### Finding a crystal with a wanted work function among films that contain gold

Which of 15 films that contain gold has a work function of 4.884 eV, within 0.060 eV? To find out, I calculated the work function of the candidates one at a time with PBEsol in the unnamed code.

The following table gives the mean nearest-neighbour distance of the candidates, taken from earlier calculations.

\begin{tabular}{lrrr}
\hline
candidate & crystal structure & film & mean nearest-neighbour distance (Å) \\
\hline
Nb2Au3(110) & I4/mmm & 4.1 Å & 2.744 \\
AgAu2Pt3(010) & Amm2 & 5.5 Å & 2.646 \\
Cu3AuSn4(010) & C2/m & 8.4 Å & 2.584 \\
Au7Pd2(110) & – & 13 Å, Pd at the surface & 2.743 \\
InAu3Sb2(110) & I4/mmm & 5.6 Å & 2.735 \\
In2Ni2Au(11-20) & P3m1 & 6.4 Å & 2.547 \\
Hf10Au2Pd3(100) & – & 8 Å, Au at the surface & 2.814 \\
CoCu2Au3Sn6(10-10) & P-3m1 & 7.2 Å & 2.619 \\
AuPd2Te6(10-10) & P-31m & 12.3 Å & 2.634 \\
AuSnAs(100) & C2 & 10.0 Å & 2.542 \\
Zn3Ga3AgAu2(10-10) & – & 12 Å, Ag at the surface & 2.640 \\
In2CuAu3(110) & P4mm & 7.5 Å & 2.764 \\
CuAu3(311) & Cu3Au type & 4.8 Å & 2.580 \\
Nb8Au(100) & I4/mmm & 4.8 Å & 2.690 \\
Cu3Au(111) & Cu3Au type & 6.4 Å & 2.575 \\
\hline
\end{tabular}

To choose the next candidate, I relied on earlier results for films that contain gold: those with a larger mean nearest-neighbour distance mostly show a smaller work function.

1. For CuAu3(311), the first candidate, the result was 5.149 eV.
2. The result being too high, the next candidate was AuPd2Te6(10-10), which has a larger mean nearest-neighbour distance (2.634 Å). It gave 4.884 eV.

This is the crystal I was looking for, so the search ends here.